Searching among tin-doped crystals for a given maximum gap near the Fermi level

I wanted to find out which of 13 tin-doped crystals had a maximum gap near the Fermi level of 0.41 eV, within 0.10 eV. The candidates were calculated one at a time with PBEsol in the unnamed plane-wave code. The table below lists the distance to the site's neighbours of each candidate, taken from earlier calculations.

| candidate | crystal structure | defect | mean distance to neighbours (Å) |
|---|---|---|---|
| GaAlP2 | P3m1 | Sn-doped, cell of 36 atoms | 2.5274 |
| BaTiO3 | Amm2 | Sn-doped, cell of 40 atoms | 2.0668 |
| In2O3 | Ia-3 | Sn-doped, cell of 40 atoms | 2.1042 |
| Al8SbAs7 | C2 | Sn-doped, cell of 32 atoms | 2.6982 |
| AlGa3O6 | R3 | Sn-doped, cell of 40 atoms | 2.1258 |
| KNbO3 | Amm2 | Sn-doped, cell of 40 atoms | 2.0689 |
| ScFeBi2O6 | R3 | Sn-doped, cell of 40 atoms | 2.0717 |
| Na3VO4 | I-42m | Sn-doped, +2.4% biaxial strain in the (001) plane, cell of 32 atoms | 1.9632 |
| MgGeN2 | Pna2_1 | Sn-doped, cell of 32 atoms | 2.0436 |
| Ga3InCu4O8 | P2/m | Sn-doped, cell of 32 atoms | 2.1198 |
| AlGaInP3 | C222_1 | Sn-doped, cell of 24 atoms | 2.5627 |
| AlGa2As3 | Imm2 | Sn-doped, +0.75% biaxial strain in the (001) plane, cell of 30 atoms | 2.5854 |
| CdSiP2 | I-42d | Sn-doped, cell of 32 atoms | 2.6463 |

For tin-doped crystals, earlier results had shown that a larger distance to the site's neighbours mostly went with a smaller maximum gap near the Fermi level. The next candidate was chosen with this in mind.

1. First, Sn-doped AlGa2As3 was calculated, giving a maximum gap near the Fermi level of 0.60 eV.
2. This was too high, so a crystal with a larger distance to the site's neighbours was chosen next: Sn-doped CdSiP2, whose distance to the site's neighbours was 2.6463 Å. It gave 0.39 eV.

This crystal was therefore the one sought, found after two runs.